Crystals of four elements screened for a target volume per atom

We search 10 crystals of four elements for a volume per atom of 11.3 Å³, within 0.6 Å³. Each candidate needs its own calculation. These use MACE-MPA-0 in MACE.

We already have the mean atomic mass of each candidate. The table shows these values.

| candidate | structure | mean atomic mass (u) |
|---|---|---|
| NbCr2MoN2 | P4mm | 53.5 |
| Ti2Ta2Si3Ge | Pmm2 | 76.8 |
| GaInCdTe4 | P222 | 115.3 |
| Mn2BeSeS2 | P3m1 | 43.7 |
| AlCd2CuSe4 | I-4 | 78.9 |
| Al3InSb2As2 | Cmm2 | 73.6 |
| BaSrPb2O6 | P4mm | 73.5 |
| SrHf2PbO6 | I4mm | 74.8 |
| CaCoNiSb2 | I-4m2 | 80.2 |
| Mg2ZnBeTe4 | R3m | 79.2 |

We know something about crystals of four elements from earlier results. Their mean atomic mass and volume per atom mostly rise together. So a candidate with a higher mean atomic mass likely has a larger volume per atom.

1. We begin with GaInCdTe4, which gives 35.7 Å³.
2. The last result is too high. We therefore try NbCr2MoN2, whose mean atomic mass of 53.5 u is lower. This gives 11.0 Å³.

This crystal meets the tolerance. The search ends after two runs.